Looking through crystals that contain aluminium for the right c-axis phonon-limited resistivity at 300 K

We had 10 crystals that contain aluminium and wanted one with a c-axis phonon-limited resistivity at 300 K of 23 μΩ cm, give or take 1 μΩ cm. Each candidate took its own PBEsol calculation in the unnamed code, one after the other. The table below gave the Drude plasma energy for every candidate, taken from earlier calculations.

| candidate | structure | Drude plasma energy (eV) |
|---|---|---|
| TaAl2Rh | P4/mmm | 5.26 |
| TiAlCu | I4mm | 3.80 |
| TaAl3 | P4/mmm | 5.70 |
| Al3Ag | P-3m1 | 9.21 |
| AlCu2Ag | P-3m1 | 7.28 |
| Al4CuRh | I422 | 6.31 |
| Al3CoCu | P3m1 | 4.72 |
| BaAlSi | P-6m2 | 3.44 |
| Al2Ir | P4/mmm | 6.69 |
| TiTaAlMo | P4mm | 3.15 |

Earlier work on crystals that contain aluminium had shown that a higher Drude plasma energy mostly meant a lower c-axis phonon-limited resistivity at 300 K, so we chose accordingly. We started with Al3Ag, which gave 5 μΩ cm. With the result below the target, we chose AlCu2Ag, which had a lower Drude plasma energy at 7.28 eV, and got 6 μΩ cm. The value was too low. Next came Al2Ir, a crystal with a lower Drude plasma energy (6.69 eV), and it gave 16 μΩ cm. Joining the last two results with a straight line, we put the target at a Drude plasma energy of roughly 6.28 eV. We took Al4CuRh, the closest one left at 6.31 eV, and got 23 μΩ cm. That matched the target of 23 μΩ cm, and the search ended after four runs.